### Locating a target mean nearest-neighbour distance for Sc2TaVO8 (I-4) by varying the biaxial strain in the (001) plane

We seek the biaxial strain in the (001) plane at which Sc2TaVO8 (I-4) attains a mean nearest-neighbour distance of 1.862 Å, within 0.001 Å, using PBEsol calculations in the unnamed plane-wave code. Calculations are, however, available only at -3, -2, -1 and 0 %, so the answer must be drawn from these settings alone.

The calculation at −2 % returns 1.855 Å. −1 % is the setting taken next. The reasoning is straightforward: the value is at present too low, and stretching a crystal usually moves its atoms apart. At −1 % the calculation gives 1.862 Å. This falls within the tolerance, and the search concludes after two runs.